The aim is to find the biaxial strain in the (0001) plane at which the density of Si3Ge2C (P3m1) reaches 3.74 g/cm³, within 0.01 g/cm³. Calculations with MACE-MPA-0 in MACE are used to answer this. Because the runs were restricted to 0, +1, +2 and +3 %, intermediate settings are not considered here.

A first calculation is made at 0 % and gives 3.76 g/cm³. As the result is too high and stretching a crystal usually lowers its density, the search moves to +1 %. That run gives 3.71 g/cm³. The target 3.74 g/cm³ falls between the results for 0 % and +1 %, which are adjacent settings. Both miss the tolerance. Closest: 0 %, at 3.76 g/cm³. A straight line between the two results crosses the target near +0.4 %.